Searching crystals of three elements for a wanted band gap

The question here is which of 13 crystals of three elements reaches a band gap of 3.6 eV, give or take 0.1 eV. We calculated the band gap one candidate at a time, using PBE+D3(BJ) in CP2K 2026.2. All crystal structures come from an earlier relaxation with PBE.

The known mean atomic mass values of the candidates are these:

```
candidate  structure  mean atomic mass (u)
InB3Sb4         Pmm2                  79.3
BaSrGa8         C2/m                  78.3
MgSiN2         I-42d                  20.1
Mg3Al2S6        Pnnm                  29.0
Ba3BiAs     P6_3/mmc                 139.2
GaAlP2           R3m                  39.7
SrAl3Ga         Cccm                  47.7
Al5BP6            Cm                  27.6
LaLuO3          Pnma                  72.4
Al3As2P         P3m1                  43.6
CuInS2          P3m1                  60.6
MgZn3S4         R-3m                  43.6
GaInO3           R-3                  46.5
```

Previous results for crystals of three elements suggest that the mean atomic mass and the band gap tend to move in opposite directions: a higher mean atomic mass mostly means a smaller band gap. We let this guide our choice. The first candidate is GaAlP2, and its band gap comes out as 1.6 eV. That falls short of the target. Moving to a lower mean atomic mass, we tried MgSiN2 at 20.1 u, which gives 3.5 eV. This matches 3.6 eV within the tolerance, so the search is over.